**Finding the biaxial strain in the (001) plane that gives Ni6SiGe (P4/mmm) a chosen density**

At which biaxial strain in the (001) plane does the density of Ni6SiGe (P4/mmm) come to 8.72 g/cm³, within 0.01 g/cm³? Calculations with PBE in VASP give the answer. Results can be looked up for the settings -3, -2, -1 and 0 %, but not for any intermediate setting.

A first calculation at -1 % yields 8.54 g/cm³. The value so far is too low. Since stretching a crystal usually lowers its density, the next run moves to -2 %, which gives 8.62 g/cm³. A linear estimate from the last two runs puts the target near -3.3 %. We use the closest available setting, -3 %, and get 8.72 g/cm³. This meets the target within the tolerance. In total the search took three runs.